Calculations with PBE in SIESTA 5.4.2 are used to find the biaxial strain in the (0001) plane that gives ZnO (wurtzite) a volume per atom of 12.10 Å³, with a tolerance of 0.01 Å³. Runs are available at -2.4, -1.6, -0.8 and 0 % and at no intermediate or further settings.

The first calculation is done at −2.4 % and gives 11.90 Å³. It is known that stretching a crystal usually gives it more volume. With the current value too low, this points to −1.6 % as the next setting. The run gave 12.00 Å³.

A straight line through the last two runs reaches the target at about −0.80 %. The nearest available setting is −0.8 %, which gives 12.10 Å³. At −0.8 %, the result of 12.10 Å³ meets the target of 12.10 Å³. In total three runs were needed.